We look among 13 crystals that contain germanium for one whose effective electron mass equals 0.11 mₑ to within 0.02 mₑ. Each candidate in turn receives a PBEsol calculation in GPAW. The crystal structures used here come from an earlier relaxation with PBE. The table below lists the band gap for every candidate, taken from earlier calculations.

```
candidate         band gap (eV)
SiGe2Sn3N8 (Pm)             0.8
GeSiC2 (P6_3mc)             1.8
GePSe3 (P2_1/c)             1.3
GeO2 (P3_221)               3.2
Hf2SiGeO8 (I-4)             4.3
HfSi2GeO8 (Pmmm)            1.5
Si3GeO8 (C2)                4.6
In2SiGeO7 (Cm)              2.0
ZrSi3Ge2N8 (Pm)             2.2
Ge2SnN4 (R3m)               0.7
Mg2GeO4 (P-3m1)             3.3
Si3GeO8 (P2/m)              3.5
MgCdGe2O6 (R3)              2.1
```

Within crystals that contain germanium, a crystal with a larger band gap mostly also has a larger effective electron mass, according to earlier results. The choice of the next candidate rests on this.

1. We take MgCdGe2O6 first and obtain an effective electron mass of 0.23 mₑ.
2. We are above the target and move to HfSi2GeO8, whose band gap of 1.5 eV is smaller. This gives 0.41 mₑ.
3. Contrary to the rule of thumb, HfSi2GeO8 takes us further from the target. The band gap alone does not decide the outcome, and the search goes on. Since the result exceeds the target, the next candidate has a smaller band gap. We take SiGe2Sn3N8 (0.8 eV) and find 0.19 mₑ.
4. Since the result exceeds the target, the next candidate has a smaller band gap. We take Ge2SnN4 (0.7 eV) and find 0.12 mₑ.

The crystal therefore satisfies the condition, and the search stops here.